We want the biaxial strain in its plane that brings the minimum direct gap of Ge4Te2SeS (single layer) to 1.063 eV, with a tolerance of 0.010 eV. To find it, we run calculations with HSE06@PBE in GPAW at several settings. Before these calculations, the crystal structures had been relaxed with rev-vdW-DF2. Only the settings 0, +1, +2 and +3 % are open to us, so we work with these.

As a starting point we take 0 %, which gives 0.903 eV.

We began at one end of the range and got a value below the target. The search can only continue in one direction now. Trying +1 % gives 0.990 eV.

Using a linear estimate through the last two points gives about +1.8 %. The nearest setting is +2 %, and there the value is 1.031 eV.

A straight line through the last two runs reaches the target at about +2.8 %. The nearest available setting is +3 %, and it gives 1.092 eV.

Neither +2 % nor +3 % gives a result within the tolerance, although the target of 1.063 eV lies between them and they are neighbouring settings. The nearer one is +3 %, at 1.092 eV. If we join the two results with a straight line, the target is reached at about +2.5 %.